The target is an elastic constant C33 of 80 GPa, within 6 GPa, among 16 crystals of three elements. The elastic constant C33 is obtained for one candidate at a time from WC calculations in SIESTA. For each candidate, the mean nearest-neighbour distance has been obtained in earlier calculations. These values are as follows.

```
candidate          mean nearest-neighbour distance (Å)
Mg2TeSe (R3m)                                     2.65
HgPbS2 (P3m1)                                     2.61
ScAlO3 (R-3)                                      1.93
BaPbF6 (R-3m)                                     2.20
CuAuI2 (P3m1)                                     2.65
MgZn2Se3 (I-4m2)                                  2.49
CaPbF4 (R-3m)                                     2.38
InAlSb2 (I-42d)                                   2.71
ZnGeAs2 (I-42d)                                   2.45
ScGaO3 (R-3c)                                     1.88
GaCuTe2 (I-42d)                                   2.59
GaCuSe2 (I-42d)                                   2.42
HgPb2Te3 (P-3m1)                                  3.13
InAgSe2 (R-3m)                                    2.81
Zn2TeSe (R3m)                                     2.51
HfCdN2 (I4_1/amd)                                 2.21
```

Among crystals of three elements, a larger mean nearest-neighbour distance has mostly gone with a lower elastic constant C33 in earlier results, and the search makes use of this. A first calculation for Zn2TeSe yields 100 GPa. The result lies above the target. Moving to a larger mean nearest-neighbour distance, the next candidate is HgPbS2, at 2.61 Å, and it gives 77 GPa. This identifies the crystal sought, after two runs.